Calculations with EAM in LAMMPS 22 Jul 2025, done one candidate at a time, are used to find which of 11 films with (311) faces has a surface energy of 1.36 J/m² within 0.08 J/m².

Known values of the mean nearest-neighbour distance from earlier calculations are collected for all candidates here.

| candidate | crystal structure | film | mean nearest-neighbour distance (Å) |
|---|---|---|---|
| Nb(311) | bcc | 5.5 Å | 2.476 |
| Cu(311) | fcc | 9.7 Å | 2.513 |
| W(311) | bcc | 13.9 Å | 2.685 |
| Mg(311) | fcc | 6.8 Å | 3.140 |
| Al(311) | fcc | 8.5 Å | 2.836 |
| Ni(311) | fcc | 11.5 Å | 2.453 |
| CuAu3(311) | Cu3Au type | 6.0 Å | 2.631 |
| Au(311) | fcc | 11.1 Å | 2.739 |
| Ru(311) | fcc | 9.2 Å | 2.685 |
| FeNi3(311) | Cu3Au type | 4.2 Å | 2.403 |
| Ag(311) | fcc | 9.8 Å | 2.845 |

Within films with (311) faces, earlier results link a larger mean nearest-neighbour distance to a lower surface energy in most cases, which guides the choice of candidates.

FeNi3(311) comes first. Its surface energy is 2.05 J/m².

Since the result exceeds the target, Cu(311) follows, its mean nearest-neighbour distance being larger at 2.513 Å. The result is 1.41 J/m².

This crystal matches the target of 1.36 J/m² and is the one that was looked for. The search ends after two runs.